Task: pick out, from 12 crystals that contain sulfur, one with a volume per atom of 23.57 Å³ (within 0.30 Å³). The volume per atom comes from PBE+D3(BJ) runs in VASP, one crystal per run.

We start from the mean atomic mass, which is known for all candidates:

| candidate | structure | mean atomic mass (u) |
|---|---|---|
| ZnPbSeS | P3m1 | 95.90 |
| ZnCdSeS | P3m1 | 72.21 |
| Al4Se3S3 | P2/m | 44.10 |
| W3MoS8 | Pmm2 | 75.33 |
| In3Sb3Te2SeS6 | Cm | 82.42 |
| ReWMo2S8 | Pmm2 | 68.20 |
| ScHS2 | Cmc2_1 | 27.52 |
| PdSO | R3m | 51.49 |
| Hf2SnSe3S3 | Cm | 89.86 |
| Ga8Te3Se3S2 | P3m1 | 77.60 |
| Sb6Te6Se2S | Cm | 112.41 |
| ZrHfSeS3 | Pm | 74.14 |

Earlier results for crystals that contain sulfur show a pattern. Those with a higher mean atomic mass mostly have a larger volume per atom. This guides our choice.

We begin with ScHS2. It gives 18.88 Å³.

The result is below the target. We move to PdSO, with a higher mean atomic mass of 51.49 u. Its result is 16.02 Å³.

PdSO does not follow the rule of thumb. Its result is further from the target. Other things besides the mean atomic mass matter, so we press on. A higher mean atomic mass should bring the value up. So we try ZnPbSeS, at 95.90 u. The result is 25.23 Å³.

The last two results, joined by a straight line, point to a mean atomic mass of roughly 87.90 u. Next: Hf2SnSe3S3 (89.86 u), result 23.50 Å³.

That matches 23.57 Å³. The search ends after four runs.